Aim: a crystal among 11 crystals of three elements with a shear modulus of 43 GPa, within 2 GPa. Method: SevenNet-l3i5 in SevenNet, one candidate at a time.

Before starting, I collect the known volume per atom of each candidate from earlier calculations in a table.

| candidate | structure | volume per atom (Å³) |
|---|---|---|
| Na4LiF5 | R-3m | 12.04 |
| W2MoSi6 | C222 | 13.61 |
| Zn2CuO3 | C2 | 12.20 |
| V3Mn3Sn2 | Amm2 | 14.56 |
| HfGe3Sn4 | P3m1 | 29.93 |
| Mg2HgO3 | Immm | 11.68 |
| MgZnO2 | R-3m | 9.92 |
| CrFeTe2 | Pmma | 20.36 |
| Zr3Si3N8 | R3 | 11.91 |
| SrMg2Bi2 | P-3m1 | 32.92 |
| Cu5AgPt2 | Cmmm | 13.67 |

For crystals of three elements, earlier results show the volume per atom and the shear modulus mostly moving in opposite directions: a larger volume per atom, a lower shear modulus. I choose the candidates with this in mind.

1. I begin with MgZnO2 and obtain a shear modulus of 66 GPa.
2. With the result above the target, I go to a larger volume per atom and calculate CrFeTe2 (20.36 Å³). It gives 34 GPa.
3. The last value is too low. I continue with Cu5AgPt2, whose volume per atom of 13.67 Å³ is smaller, and get 56 GPa.
4. Too high. The next candidate has a larger volume per atom: V3Mn3Sn2 (14.56 Å³). The result is 43 GPa.

With this crystal the target is met, and I end the search after four runs.